### Matching a desired maximum gap near the Fermi level within point defects in crystals that contain silicon

From a pool of 10 point defects in crystals that contain silicon, one candidate at a time is calculated with PBE in GPAW, with the goal of finding a maximum gap near the Fermi level of 1.451 eV to within 0.060 eV. For each candidate, the distance to the site's neighbours is already available from earlier calculations and is reported below.

```
candidate  crystal structure                                                                defect  mean distance to neighbours (Å)
Si2Ge                   C2/m                                                                25% Ga                           2.4574
VCoSi           half-Heusler                                                                25% Ti                           2.4153
TiSi2SnO8               Immm                                            Sb-doped, cell of 36 atoms                           2.0282
BaAlSiH                 P3m1  Sn-doped, +0.5% biaxial strain in the (0001) plane, cell of 36 atoms                           1.9324
Si5GeN8                 R-3m                                                               6.25% C                           1.9438
Si4SnC5                 P3m1                                            Al-doped, cell of 40 atoms                           1.9835
Si3Ge4                   R3m                                            Sn-doped, cell of 42 atoms                           2.5870
SiO2                  rutile                                                                 25% N                           1.8342
SiGeO4                  Cmmm                                            Sb-doped, cell of 24 atoms                           2.0421
Si5Ge                   P2/m                                                                  5% B                           2.0781
```

Earlier results for point defects in crystals that contain silicon indicate that those with a larger distance to the site's neighbours mostly have a smaller maximum gap near the Fermi level, and this trend guides the choice of candidates.

We begin with Al-doped Si4SnC5, for which the maximum gap near the Fermi level is 1.036 eV. Since the result lies below the target, the next candidate should have a smaller distance to the site's neighbours. The choice is SiO2 with 25% N (1.8342 Å), giving 3.076 eV. From a linear estimate through the last two points, the target should lie at a distance to the site's neighbours of approximately 1.9531 Å. We therefore calculate Si5GeN8 with 6.25% C (1.9438 Å), the nearest remaining candidate, obtaining 1.436 eV. This crystal thus satisfies the target, and the search ends after three runs in total.